**Search over the strain along [001] under uniaxial stress for a target band gap in MgCdW2O8 (P2)**

We determine the strain along [001] under uniaxial stress at which the band gap of MgCdW2O8 (P2) reaches 2.882 eV within 0.004 eV, using PBEsol calculations in GPAW 26.7.0. Structural relaxation was performed with r2SCAN before the property calculations. Calculations are available only at the following settings: 0, +1.2, +2.4 and +3.6 %.

Starting at 0 %, the calculation returns 2.927 eV.

With the first result, obtained at the end of the range, exceeding the target, the remaining candidates all lie on one side. +1.2 % follows and yields 2.916 eV.

The last step moved toward the target but not far enough. The next run, at +2.4 %, gives 2.882 eV.

As this is within tolerance of the target value, no further runs are needed.